Finding the pressure that gives SnSiO4 (P2_1/c) a wanted lattice parameter c

At which pressure does the lattice parameter c of SnSiO4 (P2_1/c) reach 5.3529 Å, within 0.0040 Å? This is answered with rigid-ion Morse calculations in LAMMPS. The calculations are limited to 0, 2, 4 and 8 GPa, and no other settings are possible.

We start at 2 GPa and obtain 5.4042 Å.

The value so far is too high. Since pressure usually shortens the lattice parameters, the next setting should lie on the side that corrects this, so the next run uses 8 GPa. It gives 5.3515 Å.

Since this lies within the tolerance, the setting is accepted and the search ends.

If the runs are interpolated, the value 5.3529 Å is reached at roughly 7.84 GPa.